A lattice thermal conductivity at 300 K of 2.40 W/(m K), to within 0.08 W/(m K), is sought among 13 crystals that contain mercury. One candidate at a time is calculated with PET-OMAD-S in UPET 0.3.1. The table below lists the candidates together with their transverse speed of sound, as obtained in earlier calculations.

```
candidate           transverse speed of sound (km/s)
Cd2HgTe3 (P3m1)                                 1.36
ZnCdHgTe3 (Imm2)                                1.54
ZnCdHgSe3 (Imm2)                                1.68
Cd2HgSeS2 (Imm2)                                1.57
Cd2HgS3 (P3m1)                                  1.65
AlAgHg2Se4 (I-42m)                              1.54
HgZnTe2 (P3m1)                                  1.51
Cd3HgS4 (P-4m2)                                 1.70
Cd2HgSe3 (P3m1)                                 1.48
Na2HgO2 (I4/mmm)                                2.16
MgHg2S3 (I-4m2)                                 1.62
ZnHg3Te4 (P-43m)                                1.36
Zn3HgSe2S2 (P3m1)                               2.06
```

For crystals that contain mercury, a higher lattice thermal conductivity at 300 K has mostly been found together with a higher transverse speed of sound in earlier results, and candidates are chosen on this basis.

The search is begun with Na2HgO2, for which 4.49 W/(m K) is obtained. Too high a value calls for a lower transverse speed of sound, and ZnCdHgSe3, with 1.68 km/s, is calculated next, yielding 1.30 W/(m K). Too low a value calls for a higher transverse speed of sound, and Zn3HgSe2S2, with 2.06 km/s, is calculated next, yielding 2.41 W/(m K). This is the crystal that was sought, and the search ends after three runs.